# Setting the band gap of ScAl3O6 (P-3m1) by varying the biaxial strain in the (0001) plane

Calculations with PBE in FLEUR MaX-R8.1 are used to find the biaxial strain in the (0001) plane at which the band gap of ScAl3O6 (P-3m1) equals 4.124 eV within 0.009 eV. The crystal structures were relaxed beforehand with PBEsol. The available settings are -3, -2, -1 and 0 %. No other setting can be run.

Starting at -2 %, the result is 4.070 eV. Too low, but the direction is not yet clear from a single run. A second run at -1 % gives 4.129 eV. This is within the tolerance. The search is complete after two runs. Exactly 4.124 eV would fall near -1.08 %, interpolated from the runs.